Exercise: at which biaxial strain in the (010) plane does the mean nearest-neighbour distance of Mg6ZnCdO8 (P2/m) reach 2.1214 Å, within 0.0005 Å? Calculations with PET-MAD-S 1.6 in UPET answer this. The search is restricted to 0, +0.5, +1 and +1.5 %, since no other settings can be run.

Start at 0 %: the result is 2.1103 Å. The value is too low. We know that stretching a crystal usually moves its atoms apart, so +0.5 % is the setting to try, and it yields 2.1142 Å.

Drawing a straight line through the last two points puts the target near +1.42 %. We run the nearest setting, +1.5 %, and get 2.1211 Å. This is within the tolerance, and the search stops here, after three runs.